For BN (Fmm2), the question was which number of layers would bring the ionisation energy to 5.862 eV, within 0.006 eV. Runs with rev-vdW-DF2 in Quantum ESPRESSO 7.5 were made to settle it. Runs could be carried out only at 1, 2, 3 and 4 layers, so the search was restricted to these settings.

At 2 layers, the first calculation gave 5.917 eV. Too high, but one run alone did not reveal which way to move. A run at 1 layer followed and gave 5.975 eV. The direction had been wrong. A run at 4 layers, on the other side, gave 5.863 eV. The value was within the tolerance of the target, which ended the search.